Tuning the volume per atom of SnSiO4 (Cmmm) by biaxial strain in the (001) plane

This section finds, by LDA calculations in GPAW, the biaxial strain in the (001) plane at which the volume per atom of SnSiO4 (Cmmm) comes within 0.020 Å³ of 9.320 Å³. Calculations are available only at -3, -2, -1 and 0 %.

At 0 %, the calculation yields 9.691 Å³.

It is known that stretching a crystal usually gives it more volume. As the value so far is too high, the search continued with −2 %. The result was 9.443 Å³.

By a linear estimate from the two latest runs, the target lies at about −3.0 %. The run is made at −3 %, the nearest possible setting, and gives 9.326 Å³.

This meets the target within the tolerance. No further runs were made.